Search over biaxial strain in the (001) plane for a target volume per atom of AlB2N3 (Cm)

The question addressed is at which biaxial strain in the (001) plane the volume per atom of AlB2N3 (Cm) reaches 9.087 Å³, within 0.020 Å³. This is answered by rev-vdW-DF2 calculations in VASP 6.6.1. Only the settings -2.4, -1.2, 0, +1.2 and +2.4 % are available for the runs.

A first run was made at −1.2 %, giving 8.881 Å³. The result so far is too low. Given that stretching a crystal usually gives it more volume, the appropriate next setting is 0 %, and the value obtained with it is 8.976 Å³.

A linear estimate from the last two runs places the target near +1.4 %. The closest available setting is +1.2 %, where 9.086 Å³ was obtained. The tolerance is met, so the search is ended here.